Among 14 crystals that contain magnesium, one with a formation energy of -2.41 eV/atom, within 0.10 eV/atom, is sought. Calculations use PBE in SIESTA, one candidate per run.

For each candidate, volume per atom is already available from earlier calculations:

| candidate | volume per atom (Å³) |
|---|---|
| MgRuP2 (R3m) | 21.164 |
| CaMg3O4 (Pm-3m) | 11.149 |
| Na4MgZnSi2O8 (P1) | 13.076 |
| Mg4Sb2O (I4/mmm) | 20.040 |
| Mg3GaP (Pm-3m) | 23.585 |
| Mg2Cd2Te3Se (Fmm2) | 33.814 |
| LiMgSn (P6_3/mmc) | 22.555 |
| Mg4AgBi2Sb3 (Pm) | 29.672 |
| Mg2HfGeO6 (Cm) | 11.521 |
| MgCdO2 (R-3m) | 11.736 |
| Mg2Hg2Te3Se (Fmm2) | 34.051 |
| Mg3SbP (Cmme) | 25.292 |
| Mg2Cu2SeS3 (P3m1) | 21.743 |
| MgIn2SbP (P6_3mc) | 27.358 |

For crystals that contain magnesium, earlier results show that those with a larger volume per atom mostly have a higher formation energy. The next candidate is chosen on this basis.

Starting with Mg4Sb2O, the calculated formation energy is -0.99 eV/atom.

Since the value exceeds the target, CaMg3O4 is chosen next for its smaller volume per atom of 11.149 Å³. Result: -2.73 eV/atom.

By a linear estimate from the last two results, the target lies at a volume per atom near 12.784 Å³. Na4MgZnSi2O8, at 13.076 Å³, is the closest remaining candidate and gives -2.36 eV/atom.

This crystal satisfies the requirement, so no further candidates are checked. Total: three runs.